The question is which pressure brings the lattice parameter a of Pd8SiGe3 (Pmm2) to 4.2900 Å, with a tolerance of 0.0070 Å. It is answered with PBEsol calculations in VASP. The available settings are limited to 0, 4, 8 and 16 GPa.

The initial run is at 8 GPa. It gives 4.2449 Å. The last result is too low. Given that pressure usually shortens the lattice parameters, the search moves to 4 GPa. This setting yields 4.2877 Å. This meets the target within the tolerance. The search ends after two runs.